# Bi5SbTe8Se (single layer): finding the biaxial strain in its plane that gives a target electron affinity

At which biaxial strain in its plane does the electron affinity of Bi5SbTe8Se (single layer) come to 4.32 eV, within 0.03 eV? This is determined here by calculations with r2SCAN, carried out in GPAW. Only the settings -2, -1, 0, +1 and +2 % were available for the runs.

A first calculation at +1 % returns 4.63 eV. This is too high, and a single run does not show which direction to go, so a second run is made at -1 %. It gives 4.32 eV. This is within the tolerance of the target, so the search ends here.